Among 12 crystals that contain germanium, I look for one with a minimum direct gap of 2.09 eV, within 0.20 eV, calculating one candidate at a time with HSE06@PBE in GPAW. The structures come from an earlier relaxation with PBEsol, not with the method used here.

The table below lists the mean atomic mass of each candidate, which is already known.

```
candidate	structure	mean atomic mass (u)
GeSnO3	cubic perovskite	47.9
Hf3Ge3N8	C2	61.8
SiGe2SnO8	P2/m	35.0
MgGeO3	Cmcm	29.0
Si2GeSnO8	Cmmm	31.3
GePb2Te2S	P3m1	129.0
MgGeO2	Cmc2_1	32.2
Ge6Te3Se2S	C2/m	84.0
GeSnSeS	Pmc2_1	75.6
BaGe3SnO9	P-6c2	44.1
MgGeO3	R-3	29.0
ZrSiGe2O6	Pmm2	36.1
```

Earlier results for crystals that contain germanium show that those with a higher mean atomic mass mostly have a smaller minimum direct gap, and I use that to guide the choice.

I start with GeSnO3, which gives 3.69 eV. That is too high, so I take a crystal with a higher mean atomic mass next: GeSnSeS, whose mean atomic mass is 75.6 u. It gives 1.37 eV. From the last two results, a straight line gives about 67.0 u for the mean atomic mass. I take Hf3Ge3N8 (61.8 u), the nearest candidate left, and get 2.94 eV. The search stops here. Going by the results and the rule that guides the search, the crystal we want has a mean atomic mass from 61.8 u to 75.6 u. No remaining candidate falls there, and the nearest value I find is 1.37 eV, for GeSnSeS.